Identifying a crystal with a required elastic constant C11 among crystals of space group P4/nmm that contain phosphorus

Which of 8 crystals of space group P4/nmm that contain phosphorus has an elastic constant C11 of 90.03 GPa within 7.00 GPa? To answer this, candidates were calculated one after another using PBEsol as implemented in the unnamed plane-wave code.

The table below gives the volume per atom of each candidate, taken from earlier calculations.

```
candidate  volume per atom (Å³)
NaSnP                    26.251
LaCrPO                   16.928
NaMnP                    16.090
NaZnP                    18.335
ThNi2P2                  14.730
TaSiP                    14.811
LaNiBP                   15.998
NaMgP                    21.121
```

Previous results for crystals of space group P4/nmm that contain phosphorus show a general tendency for the elastic constant C11 to be lower when the volume per atom is larger, and candidates were chosen with this in mind.

1. For NaMnP, taken first, the result is 107.77 GPa.
2. This is too high, so a crystal with a larger volume per atom was chosen next: LaCrPO, with a volume per atom of 16.928 Å³. It gives 177.73 GPa.
3. The calculation for LaCrPO runs counter to the rule of thumb, indicating that factors other than the volume per atom also play a role. As the result exceeds the target, we turned to NaZnP, whose volume per atom is larger (18.335 Å³). The calculated value is 114.37 GPa.
4. Since the result is too high, a candidate with a larger volume per atom was selected, namely NaMgP (21.121 Å³), which gives 86.95 GPa.

This is the crystal sought, identified after four runs.